The task is to find the strain along [010] under uniaxial stress at which FeCoNiPt (Pmmm) has a transverse strain of −0.575 %. A deviation of 0.070 % is allowed. Each run uses PBEsol in VASP. The calculations can be done only at -2, -1, +1 and +2 %.

A first run at +2 % gives −0.731 %. So far the result is too low. Since a crystal that is stretched in one direction usually shrinks across it, we move to −1 %. The result is 0.386 %. The target lies between the results at −1 % and +2 %. So the next run is at +1 %, between the two. It gives −0.372 %. The target, −0.575 %, falls between the results for +1 % and +2 %. No setting lies between these two. Neither result is close enough. The best available is +2 %, which gives −0.731 %. Linear interpolation puts the target at about +1.6 %.